Using Quantum ESPRESSO 7.5 with PBEsol, a series of runs for AlSb (zinc blende) was made to locate the biaxial strain in the (110) plane that gives a bulk modulus of 55.9 GPa to within 1.0 GPa. Only the settings -3, -1.5, 0, +1.5 and +3 % were accessible in the calculations.

The first run, at −1.5 %, gives 58.5 GPa.

With the result too high and no direction yet known, a second calculation at 0 % gives 53.7 GPa.

No available setting meets the target. Between the neighbouring settings −1.5 % and 0 % the results bracket 55.9 GPa, but both lie outside the tolerance. Linear interpolation gives about −0.7 % for the target, and the closest result is that of 0 %, at 53.7 GPa.